The question is at which strain along the line at right angles to a shortest lattice vector under uniaxial stress the mean nearest-neighbour distance of NbSeS (single layer) reaches 2.478 Å. A tolerance of 0.001 Å is allowed. Calculations with GFN1-xTB in tblite answer it. The search is limited to the settings 0, +1.5, +3 and +4.5 %.

We start at 0 %. The result is 2.473 Å. The value so far is too low. We know that stretching a crystal usually moves its atoms apart. The next setting is therefore +1.5 %. It gives 2.475 Å. The step helped, but not enough. We continue to +3 %. This gives 2.478 Å. The target of 2.478 Å is met within the tolerance. The search stops here.